We are given 16 crystals of three elements and need one with a band gap of 1.038 eV, to within 0.100 eV. Candidates are calculated one by one using r2SCAN+D3(BJ) in GPAW 26.7.0. Before these calculations, all structures were relaxed with a different method, PBEsol.

The table gives the known mean atomic mass of the candidates.

```
candidate,structure,mean atomic mass (u)
Ga2SbAs,R3m,84.03
In4AsP3,P-43m,78.39
Zn4Se3S,P-4m2,66.31
Al2BAs3,Imm2,48.26
SrMgSe2,R-3m,67.47
AlCuTe2,P3m1,86.43
Ge2Sn3C,I-4m2,85.57
Li8Te3S,Pm-3m,39.20
Zn2SeS,Cm,60.45
In6PN5,Cm,65.83
CaBe2Sb2,P-3m1,60.32
Li2AuGe,F-43m,70.87
InTlTe5,C2,136.74
Zn2CuO3,I4/mmm,40.38
K2BrF,P4/mmm,44.27
Zn2HgSn,F-43m,112.52
```

Earlier results for crystals of three elements show that those with a higher mean atomic mass mostly have a smaller band gap. This guides the choice of the next candidate.

We begin with In6PN5 and obtain 0.000 eV. Too low, then. Next is Al2BAs3, whose mean atomic mass of 48.26 u is lower, and it yields 1.023 eV. Here we have found the crystal in question, and no further run is needed.